### Finding the thickness of a film with (010) faces that gives FeCo (Cmmm) a chosen mean nearest-neighbour distance

For FeCo (Cmmm), the aim is a mean nearest-neighbour distance of 2.4079 Å, within 0.0030 Å. The thickness of a film with (010) faces is varied, and each setting is calculated with MEAM in LAMMPS 22 Jul 2025. Calculations are available only at 4, 8, 11.9 and 15.9 Å.

At 4 Å, the first calculation gives 2.3687 Å. The first run used an extreme setting, and its value was too low. Only settings on one side therefore remain. The next run uses 8 Å. It gives 2.4073 Å. This result is within the tolerance. No further run is needed.